Finding a crystal with a set volume per atom among crystals that contain chlorine

Among 15 crystals that contain chlorine, the aim was a volume per atom of 47.8 Å³ to within 0.9 Å³. Each candidate was calculated in turn with MACE-MPA-0 in MACE. Below is the mean atomic mass of each candidate, which was known before the search.

| candidate | structure | mean atomic mass (u) |
|---|---|---|
| Cs2MnAuCl6 | P-3m1 | 73.0 |
| BaMgBiCl | P4/nmm | 101.5 |
| K2ICl | P4/mmm | 60.1 |
| CsPbI2Cl | P4/mmm | 125.9 |
| CrCoCl2F2 | Cmmm | 36.6 |
| InTlBrCl | P4mm | 108.6 |
| CsRbPtCl6 | F-43m | 69.6 |
| Cr2Cl5 | C2/c | 40.2 |
| CsCoCl3 | P6_3/mmc | 59.6 |
| GaAgAsCl | I2_12_12_1 | 72.0 |
| Sn6As3I2Cl | C2/m | 102.2 |
| ZrPtAs2Cl2 | P2/m | 84.5 |
| Tl2PdCl4 | P4/mmm | 93.9 |
| Cu5PS4Cl2 | Amm2 | 45.7 |
| Li6HgCl8 | Fm-3m | 35.1 |

We relied on a trend seen earlier for crystals that contain chlorine, where those with a higher mean atomic mass mostly also had a larger volume per atom. The volume per atom of InTlBrCl, the first candidate, was 32.7 Å³. To bring the value up, we picked CsPbI2Cl, with a higher mean atomic mass of 125.9 u, and obtained 47.6 Å³. With this result the crystal was identified, and the search was complete.